# ZnCdTe2 (P-4m2): adjusting the biaxial strain in the (001) plane to reach a set density

For ZnCdTe2 (P-4m2), we look for the biaxial strain in the (001) plane at which the density comes to 5.77 g/cm³, allowing a deviation of 0.01 g/cm³. Each run uses bond-order in LAMMPS. Calculations are available only at the following settings: 0, +1.2, +2.4 and +3.6 %.

To start, we try +1.2 %, which gives 5.82 g/cm³. So far the result is too high. We know that stretching a crystal usually lowers its density. Following that, the next run uses +2.4 % and yields 5.77 g/cm³. This is within the tolerance, so the search ends.